### On the thickness of a film with (101) faces required for a given mean nearest-neighbour distance of Zr2Rh (I4/mcm)

I searched for the thickness of a film with (101) faces that gives Zr2Rh (I4/mcm) a mean nearest-neighbour distance of 2.6572 Å, accepting a deviation of 0.0007 Å. All runs used r2SCAN with VASP. It should be said that the calculations are restricted to 4.2, 6.3, 8.4 and 10.5 Å.

At 10.5 Å, the calculation gives 2.6817 Å. An extreme setting was used first, and the value it produced is too high. The remaining options are all on one side, so the next run is at 6.3 Å, with the result 2.6551 Å. Since the target is bracketed by 6.3 Å and 10.5 Å, I tried 8.4 Å, which lies between them, and obtained 2.6569 Å. The result is within the tolerance, which ends the search after three runs.